# Searching crystals that contain niobium for a target density

We have 15 crystals that contain niobium and want one whose density is 9.58 g/cm³, give or take 0.20 g/cm³. We calculate the density for one candidate after another with PBEsol in VASP 6.6.1. The mean atomic mass is known for each crystal, and we list it below:

| candidate | mean atomic mass (u) |
|---|---|
| Nb3Ru3CN5 (P4mm) | 55.3 |
| TiNbAlC (P-6m2) | 44.9 |
| Ta2NbTl3B2O12 (Amm2) | 64.1 |
| NbAlWC (P-3m1) | 78.9 |
| Zr2NbO6 (Immm) | 41.3 |
| KBaNbPbO6 (F-43m) | 57.3 |
| Nb3V3GaGe (R3) | 71.7 |
| Nb4S5O5 (P-1) | 43.7 |
| TaNb5As6 (Amm2) | 91.3 |
| Nb2SiN (P4/mmm) | 57.0 |
| Nb4AlN3 (P6_3/mmc) | 55.1 |
| LiNb2HO6 (R3) | 29.0 |
| ZrNb2MoN4 (P-3m1) | 53.6 |
| Hf2Ta2NbC5 (R-3m) | 87.2 |
| NbSeO (Cmmm) | 62.6 |

For crystals that contain niobium, earlier results tell us something useful: when the mean atomic mass is higher, the density is mostly higher too. So we let the mean atomic mass steer the search.

The first candidate is Ta2NbTl3B2O12, which gives 7.96 g/cm³. That lands too low. We choose NbAlWC, which has a higher mean atomic mass of 78.9 u, and get 9.59 g/cm³. Here we find it: this is the crystal we are after.